### Setting the share of Se replaced by S to reach a chosen lattice parameter c in Sb2Se3 (Pnma)

For Sb2Se3 (Pnma), we search for the share of Se replaced by S that brings the lattice parameter c to 11.172 Å. A result within 0.020 Å counts as a match. The method is PBE+D3(BJ), and the program is VASP. Only the following settings are possible for the runs: 0, 16.7, 50, 75 and 100 %.

The first result, at 50 %, is 11.134 Å. That is too low. To find out which way to go, we make a second run at 16.7 %. The result is 11.239 Å. The settings 16.7 % and 50 % are neighbours. The target of 11.172 Å lies between their results. Neither result is within the tolerance. The closest one is 50 %, with 11.134 Å. A straight line between the two results reaches the target at about 38 %.